The question is which of 13 crystals of space group Cm has a maximum zone-centre phonon frequency without LO shift of 381 cm⁻¹, to within 20 cm⁻¹. The maximum zone-centre phonon frequency without LO shift is calculated for one candidate at a time with UPET 0.3.1 at the PET-OMat-S level.

From earlier work, the mean nearest-neighbour distance is available for each of the candidates, and is collected in the following table.

| candidate | mean nearest-neighbour distance (Å) |
|---|---|
| Mo3Si3C5 | 1.92 |
| Al5In2Sb5P2 | 2.57 |
| TaNb3AsP3 | 2.55 |
| BiSbTe2Se | 2.98 |
| Li4VInO6 | 1.83 |
| Al3NiCu3 | 2.50 |
| CoIr2Ru | 2.63 |
| Ge3C | 2.07 |
| Al4In2P5N | 2.27 |
| WMo2C3 | 2.20 |
| ZrHf2TiN4 | 2.22 |
| HfCrAs4 | 2.59 |
| Ta5Nb5Ge6 | 2.64 |

Earlier results for crystals of space group Cm show that those with a larger mean nearest-neighbour distance mostly have a lower maximum zone-centre phonon frequency without LO shift, and this guides the choice of candidate.

Starting with ZrHf2TiN4, one obtains a maximum zone-centre phonon frequency without LO shift of 560 cm⁻¹.

Being too high, the result points towards a larger mean nearest-neighbour distance. The choice falls on Al3NiCu3 (2.50 Å), which gives 371 cm⁻¹.

The result agrees with the target of 381 cm⁻¹ to within the tolerance, so this crystal is the one required.